**Finding the biaxial strain in the (001) plane that gives MnFeCo3Ni3 (P-4m2) a target density**

At which biaxial strain in the (001) plane does the density of MnFeCo3Ni3 (P-4m2) reach 8.408 g/cm³, within 0.010 g/cm³? Calculations with MEAM in LAMMPS 22 Jul 2025 answer this. Calculations are available only at the following settings: -1, 0, +1 and +2 %.

We start at 0 % and obtain 8.550 g/cm³. So far the result is too high. It is known that stretching a crystal usually lowers its density. The search therefore continues with +2 % and obtains 8.407 g/cm³. The search is complete, since the result now meets the target of 8.408 g/cm³ within the tolerance. It used two runs.